This section determines the pressure at which the mean nearest-neighbour distance of TiWN2 (R-3m) equals 2.1242 Å to within 0.0007 Å, using PBE calculations in Quantum ESPRESSO. Calculations can be carried out only at 0, 1.5, 3 and 6 GPa.

The first run, at 0 GPa, gives 2.1310 Å. The current value is too high. It is known that pressure usually brings the atoms closer together. The search therefore moves to 1.5 GPa, which yields 2.1274 Å. From a linear estimate based on the last two runs, the target lies at about 2.8 GPa. The next run is therefore made at 3 GPa, the nearest available setting, and gives 2.1240 Å. With this result inside the tolerance, the search ends.